Which of 16 crystals of space group P3m1 has an elastic constant C33 of 317.7 GPa, to within 6.0 GPa? The elastic constant C33 is obtained candidate by candidate from EAM calculations in LAMMPS. Each candidate's mean nearest-neighbour distance has been determined in earlier calculations. The values are as follows.

```
candidate  mean nearest-neighbour distance (Å)
TiAlAg                                  2.8943
Ni3CuAg2                                2.5936
Fe8W3Mo                                 2.5004
Fe3Co10Pd                               2.5040
CoNiPt2                                 2.5173
FeCoPd                                  2.5479
Al6CoPt3                                2.5464
TiTaMo                                  2.7675
Fe2PdPt                                 2.5555
Cu3AgPt2                                2.5944
Fe2Co5Pt3                               2.5248
Ni2CuPt                                 2.5020
Al2Cu3Ag                                2.6645
Fe2Co5Cu3                               2.5105
Ti2TaCu3                                2.6870
Fe3Co10Pt                               2.4983
```

Among crystals of space group P3m1, a larger mean nearest-neighbour distance has in earlier results mostly gone together with a lower elastic constant C33, and the selection follows this relation.

TiTaMo is taken first and gives 309.6 GPa.

The value lies below the target. The search therefore moves to Ti2TaCu3, with a smaller mean nearest-neighbour distance of 2.6870 Å, and obtains 174.9 GPa.

Against the expected trend, Ti2TaCu3 gives a result further from the target. The mean nearest-neighbour distance is evidently not the only factor, and the search goes on. A result below the target calls for a crystal with a smaller mean nearest-neighbour distance. The next candidate, Fe3Co10Pt (2.4983 Å), gives 320.9 GPa.

This crystal is therefore the one sought, and the search ends.